# A search among crystals of space group Cm for a given effective electron mass

This search covers 14 crystals of space group Cm. We seek an effective electron mass of 0.218 mₑ within 0.040 mₑ. Each candidate is calculated in turn with PBEsol in VASP 6.6.1.

Earlier calculations provide the following values of band gap.

```
candidate       band gap (eV)
Mg2HfGeO6               3.040
Ga3AlN4                 2.393
Cs2Ge2I3Br3             0.466
CaCu2SiSeS3             1.438
Zn2MoSiO7               2.287
Si4PbC5                 0.792
Zn6TeSe3S2              1.063
Mg2ZnCdO4               0.681
Ba2Zr3HfSn2O12          2.860
Ca2MgCd2HgO6            0.754
SrHfTa2O8               3.185
LaLuTaAsO8              2.546
Al2Ga2SbAs2P            0.493
Zn5Te4Se                1.081
```

This trend holds for crystals of space group Cm in earlier results: a larger band gap mostly means a larger effective electron mass. It guides the next choice. The search begins with Cs2Ge2I3Br3, which gives 0.109 mₑ. Below the target, the search moves to a larger band gap and takes Al2Ga2SbAs2P (0.493 eV). This gives 0.089 mₑ. Al2Ga2SbAs2P breaks the rule of thumb. Its result lies further from the target. Other factors besides band gap matter. The search continues. Since the value is too low, we try Mg2ZnCdO4. Its band gap of 0.681 eV is larger. The result is 0.207 mₑ. The tolerance is met. The search is complete after three runs.